Screening crystals of space group Cm that contain oxygen for a specified formation energy

Find, among 12 crystals of space group Cm that contain oxygen, one with a formation energy of −3.14 eV/atom within 0.07 eV/atom. Each candidate is calculated in turn with LDA in CP2K 2026.2. Start from volume per atom, known for each candidate from earlier calculations.

| candidate | volume per atom (Å³) |
|---|---|
| ScIn3O6 | 12.577 |
| ScAlIn2O6 | 11.561 |
| ScGaO3 | 10.867 |
| AlInO3 | 10.773 |
| Zn7GeO8 | 10.220 |
| Mg5CdO6 | 12.421 |
| ScAlO3 | 10.366 |
| ScInO3 | 12.249 |
| MgSnO2 | 16.528 |
| Al2GaInO6 | 10.578 |
| SiGeN2O | 12.372 |
| MgTiO3 | 9.539 |

Use the trend found earlier for crystals of space group Cm that contain oxygen: a larger volume per atom mostly means a higher formation energy. Calculating Al2GaInO6 first yields a formation energy of −2.60 eV/atom. The result is above the target, so we move to a smaller volume per atom and take MgTiO3, at 9.539 Å³. Result: −3.13 eV/atom. This crystal meets the tolerance and ends the search.